The task is to find the thickness of a film with (100) faces at which the surface energy of Ni3Sn2 (Pnma) reaches 1.144 J/m², to within 0.008 J/m². Calculations with MACE-MPA-0 in MACE are used to answer it. For this study, calculations are possible at 3.5, 7.1, 10.6 and 14.1 Å and at no other setting.

We began at 14.1 Å, which gives 1.306 J/m². Because the first setting was at the edge of the range and its value was too high, the remaining settings all lie in one direction. 7.1 Å follows and returns 1.294 J/m². The step helped but did not go far enough. The next run, at 3.5 Å, gives 1.144 J/m². This is within tolerance of the target, so the search ends after three runs.